### Finding the right biaxial strain in the (0001) plane for a target volume per atom in Fe3RuSi4 (R3)

Using PBEsol in GPAW, I looked for the biaxial strain in the (0001) plane at which the volume per atom of Fe3RuSi4 (R3) equals 11.47 Å³ to within 0.02 Å³. I could only run the calculations at -1, -0.5, 0, +0.5 and +1 %, so the answer has to come from those settings.

At 0 %, the result is 11.40 Å³. So far the value was too low. It is well established that stretching a crystal usually gives it more volume, so the next setting to try was +0.5 %, and it gave 11.48 Å³. Since this is within the tolerance, there was no need for another run. Between the runs, an interpolation puts the exact value of 11.47 Å³ at roughly +0.438 %.